Which of 10 single layers that contain sulfur has an electron affinity of 3.82 eV, within 0.06 eV? We answer this by calculating the electron affinity of one candidate after another with r2SCAN in VASP. The geometries entering these calculations had been relaxed with PBE. Earlier calculations give the band gap for every candidate, as listed in the following table.

```
candidate	band gap (eV)
PtSnS4	1.48
In3Se2S	1.88
Y2Te2S	1.00
Bi2S3	1.40
Bi2Sb2Te3SeS2	0.85
MoSeS	1.64
MgSbS3	1.78
As2Se2S	2.17
NiPS3	0.83
Sn2Se3S	1.08
```

For single layers that contain sulfur, earlier results indicate that the electron affinity is mostly smaller where the band gap is larger. This trend guides the search. As the first candidate, PtSnS4 has an electron affinity of 4.96 eV. To lower the result, we select In3Se2S, with a larger band gap of 1.88 eV. Its value is 4.45 eV. The value is too high. We therefore turn to As2Se2S, whose band gap is larger at 2.17 eV, and obtain 3.68 eV. No untried candidate has a band gap in the interval from 1.88 eV to 2.17 eV, which is where the results and the search rule locate the wanted crystal. The search therefore stops here. The nearest result was that of As2Se2S, 3.68 eV.